For CoCuAg2 (Pmm2), find the biaxial strain in the (001) plane that gives an in-plane stress of -2.972 GPa, within 0.600 GPa. Method PBEsol, program VASP. Only -3, -1.5, +1.5 and +3 % are available as settings.

At +3 % the result is 5.670 GPa.

Value too high. Because more stretching needs more tensile stress, the search moves to +1.5 %. Result: 3.018 GPa.

By a linear estimate the target lies at about -1.9 %. Next run at -1.5 %, the nearest setting: -3.031 GPa.

This lies within tolerance. No further runs are needed.